For MoSi2 (I4/mmm), which biaxial strain in the (110) plane brings the maximum zone-centre phonon frequency without LO shift to 435.1 cm⁻¹? We accept a result within 2.0 cm⁻¹. Calculations are done with PBE, using VASP. Runs are possible only at -1.5, -0.75, 0, +0.75 and +1.5 %.

The first run is at 0 %. It gives 424.3 cm⁻¹. That is below the target. A single run cannot tell the direction, so we also try -0.75 %. It gives 436.4 cm⁻¹. This meets the target of 435.1 cm⁻¹. The search took two runs. Interpolated between runs: 435.1 cm⁻¹ at about -0.669 %.